## Reaching a target mean nearest-neighbour distance in BAs (zinc blende) by varying the strain along [111] under uniaxial stress

At which strain along [111] under uniaxial stress does the mean nearest-neighbour distance of BAs (zinc blende) come to 2.069 Å, within 0.001 Å? This is determined here by calculations with PBEsol, carried out in VASP 6.6.1. Only the settings 0, +1.5, +3 and +4.5 % were available for the runs.

The first run, at +4.5 %, gives 2.079 Å. At this point the result is too high. It is known that stretching a crystal usually moves its atoms apart. This points the search toward +3 %, where the value is 2.075 Å.

The direction was correct, but the step fell short. Continuing to +1.5 % gives 2.072 Å. A linear estimate from the last two results places the target near 0.0 %, so the next run is at 0 %, the closest available setting. It yields 2.069 Å. This meets the target of 2.069 Å within the tolerance, so the search stops after four runs.